**Tuning the isotopically pure lattice thermal conductivity at 300 K of CaZn2P2 (P-3m1) by strain along [0001] under uniaxial stress**

This search looks for the strain along [0001] under uniaxial stress giving CaZn2P2 (P-3m1) an isotopically pure lattice thermal conductivity at 300 K of 5.24 W/(m K), with a tolerance of 0.08 W/(m K). Each run is a PET-OMat-S calculation in UPET. The set-up allows -3, -2, -1 and 0 % only, so any answer has to come from one of these.

The first run, at 0 %, gives 5.08 W/(m K). As the opening run used the end-most setting and the result was too low, the search can only go one way from here. −1 % gave 5.50 W/(m K). Search ends without a match. The target of 5.24 W/(m K) falls between the results for −1 % and 0 %, adjacent settings, and both miss by more than the tolerance. Best available: 0 %, giving 5.08 W/(m K). Linear interpolation puts the target at roughly −0.4 %.